For BaMoO3 (cubic perovskite), the question is what pressure gives a minimum optical phonon frequency of 152.2 cm⁻¹, within 1.0 cm⁻¹. Runs at different settings were calculated in VASP 6.6.1 with PBE. No settings other than 0, 5, 10, 15 and 20 GPa can be used in the calculations.

Starting at 0 GPa, the calculated value is 132.9 cm⁻¹. Since the first result was too low and it came from the setting at the very end of the range, the search had to move in the only direction left. This led to 5 GPa, which gave 141.2 cm⁻¹. A linear estimate from the last two runs gives about 11.6 GPa. The next run is therefore made at 10 GPa, the nearest available setting, and gives 148.4 cm⁻¹. Since the last step was in the right direction but too small, the next run is made at 20 GPa. The value there is 161.2 cm⁻¹. From the last two runs, a straight line would reach the target near 13.0 GPa. Since the nearest available setting is 15 GPa, the next run uses it and gives 155.0 cm⁻¹. In the end, no setting meets the tolerance. The target of 152.2 cm⁻¹ is bracketed by the neighbouring settings 10 GPa and 15 GPa, of which 15 GPa is closer, giving 155.0 cm⁻¹. If the result changes linearly between them, the target would be reached at about 12.9 GPa.